Calculations with PBE+D3(BJ), run in VASP 6.6.1, are made one candidate at a time to find which of 14 bismuth-doped crystals that contain sulfur reaches a substitution energy of 5.4 eV, within 0.2 eV. For each candidate, the change in volume per atom is already available from earlier calculations.

<table>
<tr><th>candidate</th><th>crystal structure</th><th>defect</th><th>change in volume (%)</th></tr>
<tr><td>WMo3S8</td><td>Pmm2</td><td>Bi-doped, cell of 24 atoms</td><td>5.1</td></tr>
<tr><td>NbMoS4</td><td>Pmma</td><td>Bi-doped, cell of 24 atoms</td><td>4.4</td></tr>
<tr><td>ZrSnSeS3</td><td>P3m1</td><td>Bi-doped, cell of 24 atoms</td><td>1.4</td></tr>
<tr><td>VWSe2S2</td><td>P-6m2</td><td>Bi-doped, cell of 24 atoms</td><td>1.3</td></tr>
<tr><td>HfTiSn2S8</td><td>Cm</td><td>Bi-doped, cell of 24 atoms</td><td>1.7</td></tr>
<tr><td>MoSnS4</td><td>P-6m2</td><td>Bi-doped, −2% biaxial strain in the (0001) plane, cell of 24 atoms</td><td>1.2</td></tr>
<tr><td>Zr2HfSe4S2</td><td>P3m1</td><td>Bi-doped, cell of 36 atoms</td><td>0.6</td></tr>
<tr><td>HfTeS</td><td>P3m1</td><td>Bi-doped, cell of 27 atoms</td><td>-0.4</td></tr>
<tr><td>WMo3Se7S</td><td>P3m1</td><td>Bi-doped, cell of 36 atoms</td><td>1.2</td></tr>
<tr><td>Ga4Te3S</td><td>P3m1</td><td>Bi-doped, cell of 32 atoms</td><td>2.1</td></tr>
<tr><td>TiSnTe2S2</td><td>P3m1</td><td>Bi-doped, cell of 24 atoms</td><td>1.6</td></tr>
<tr><td>NbW2MoS8</td><td>P3m1</td><td>Bi-doped, cell of 36 atoms</td><td>3.7</td></tr>
<tr><td>WMo3Se2S6</td><td>Cm</td><td>Bi-doped, cell of 24 atoms</td><td>5.1</td></tr>
<tr><td>NbWS4</td><td>P-6m2</td><td>Bi-doped, cell of 24 atoms</td><td>2.9</td></tr>
</table>

Among bismuth-doped crystals that contain sulfur, a larger change in volume per atom mostly goes with a higher substitution energy, according to earlier results. The search uses this to choose the next candidate.

First in line is Bi-doped TiSnTe2S2, with a calculated value of 0.4 eV. This is too low, so a crystal with a larger change in volume per atom is tried next: Bi-doped WMo3S8, whose change in volume per atom is 5.1 %. It gives 6.3 eV. A linear estimate based on the last two results points to a change in volume per atom of about 4.6 %, and Bi-doped NbMoS4, the nearest remaining candidate at 4.4 %, yields 5.5 eV. With 5.5 eV, Bi-doped NbMoS4 meets the target, after three runs in all.